## Selection among films with (10-10) faces by electron affinity

The task is to find, among 12 films with (10-10) faces, one with an electron affinity of 3.41 eV ± 0.09 eV. The candidates are calculated one after another with HSE06@PBE in GPAW 26.7.0. The structures were not relaxed with the method used here but were obtained earlier with LDA. For each candidate, the table lists the band gap obtained in earlier calculations.

| candidate | crystal structure | film | band gap (eV) |
|---|---|---|---|
| Mg2ZnO3(10-10) | P-3m1 | 5.1 Å | 3.707 |
| Al2GaInO6(10-10) | P-3m1 | 8.2 Å | 3.406 |
| GaInO3(10-10) | P6_3/mmc | 5.7 Å | 3.063 |
| K2BrCl(10-10) | R-3m | 7.6 Å | 3.824 |
| GaAs(10-10) | – | 10 Å, As at the surface | 1.692 |
| SiC(10-10) | wurtzite | 13.3 Å, H-capped | 3.553 |
| MgCd3O4(10-10) | – | 12 Å, Mg at the surface | 1.575 |
| MgS(10-10) | P6_3mc | 6.9 Å | 4.194 |
| AlAs(10-10) | – | 14 Å, As at the surface | 2.145 |
| Al4SbAs3(10-10) | – | 14 Å, Sb at the surface | 1.262 |
| AlP(10-10) | wurtzite | 10.0 Å | 2.578 |
| AlInS3(10-10) | P6_3/mmc | 10.2 Å | 2.010 |

For films with (10-10) faces, earlier results suggest that a larger band gap usually comes with a smaller electron affinity, so the choice follows that trend. First, GaAs(10-10) is calculated, with an electron affinity of 3.55 eV. This is too high, so a crystal with a larger band gap is taken next: AlInS3(10-10), with 2.010 eV. It gives 4.36 eV. The result for AlInS3(10-10) does not follow the rule of thumb, since it is further from the target. The band gap is only part of the picture, and the search goes on. A candidate with a larger band gap should bring the value down. The next one is GaInO3(10-10), whose band gap is 3.063 eV, and it gives 4.52 eV. The rule of thumb fails for GaInO3(10-10), whose result moved away from the target. The band gap is a guide, not a complete description, and further candidates are needed. A candidate with a larger band gap should bring the value down. The next one is MgS(10-10), whose band gap is 4.194 eV, and it gives 2.72 eV. From a linear estimate, the target corresponds to a band gap of roughly 3.760 eV. We therefore calculate Mg2ZnO3(10-10), whose band gap of 3.707 eV is nearest to this, and obtain 3.47 eV. The search ends here after five runs: this crystal meets the target.